Aim: find the thickness of a film with (001) faces at which Li2O (Pnma) has a minimum direct gap of 2.796 eV, within 0.007 eV. Calculations with WC in Quantum ESPRESSO. All structures had been relaxed with HSE06 prior to the calculations. Available settings for the runs: 5.8, 8.7, 11.7 and 14.6 Å. No other values can be run.

At 8.7 Å the first run gives 2.708 eV. With the value too low and only one run so far, the next run is at 5.8 Å. It gives 2.474 eV. Direction reversed: run at 11.7 Å, giving 2.783 eV. Same direction, further: run at 14.6 Å, giving 2.800 eV. The target was 2.796 eV, and this result is within tolerance. Done.